The aim is to determine the share of Ge replaced by Sn at which the mean nearest-neighbour distance of GeI2 (R-3m) reaches 3.142 Å to within 0.009 Å. The question is addressed through calculations with rVV10 in VASP 6.6.1. Runs were possible at 0, 25, 50, 75 and 100 % only, and the discussion below is confined to these settings.

A first run is made at 100 %, yielding 3.238 Å. With the initial run placed at the end of the range and its result lying above the target, every remaining candidate setting lies on a single side. Of these, 75 % is taken next, and it gives 3.147 Å. The result agrees with the target of 3.142 Å to within the tolerance, so no further runs are required.